Finding the biaxial strain in the (110) plane at which ScNbSi2O8 (I-4m2) reaches a given density

Which biaxial strain in the (110) plane gives ScNbSi2O8 (I-4m2) a density of 4.317 g/cm³, within 0.007 g/cm³? Runs with LAK in VASP settle the question. Calculations are available only at the following settings: -3.6, -2.4, -1.2 and 0 %.

The run at 0 % comes first and gives 4.223 g/cm³. It is known that stretching a crystal usually lowers its density. As the value is too low, the search moves to −1.2 % and obtains 4.267 g/cm³. By a linear estimate, the target lies at about −2.6 %. The next run uses the nearest available setting, −2.4 %, and gives 4.313 g/cm³. This is within the tolerance, which ends the search after three runs.